Among 10 crystals of space group C2/m that contain platinum, one with a Young's modulus of 109.85 GPa, within 5.00 GPa, is sought. Calculations use PET-OMat-S in UPET, one candidate per run. Known formation energies of the candidates, from earlier calculations, are as follows.

| candidate | formation energy (eV/atom) |
|---|---|
| NiCu2Pt | -0.098 |
| Ni3Cu5Pt2 | -0.088 |
| Al5Co2Pt3 | -0.804 |
| Zr4ZnPt | -0.451 |
| Fe3Ni5Pt2 | -0.088 |
| Fe3CoPt4 | -0.212 |
| NiPtRu2 | 0.096 |
| FeCo2Pt3 | -0.152 |
| CoNi2Pt | -0.044 |
| Co2Ni4Pt3 | -0.084 |

Among crystals of space group C2/m that contain platinum, formation energy and Young's modulus mostly rise together in earlier results: a higher formation energy goes with a higher Young's modulus. The search uses this.

Co2Ni4Pt3 is calculated first. Its Young's modulus is 230.89 GPa. To bring the value down, a crystal with a lower formation energy is taken: Zr4ZnPt, at -0.451 eV/atom. Its result is 108.95 GPa. With 108.95 GPa, Zr4ZnPt meets the target of 109.85 GPa.